For La3Al3N2O6 (Cm), the question is which strain along [001] under uniaxial stress gives a transverse strain of 0.8 %, with a tolerance of 0.1 %. The runs use PET-OMat-S in UPET. Calculations are available only at -2.4, -1.2, +1.2 and +2.4 %.

At −1.2 %, the first calculation gives 0.3 %. So far the value is too low. It is known that a crystal that is stretched in one direction usually shrinks across it, and this points to −2.4 % as the next setting. The calculation there gives 0.7 %. This meets the target of 0.8 % within the tolerance, which ends the search.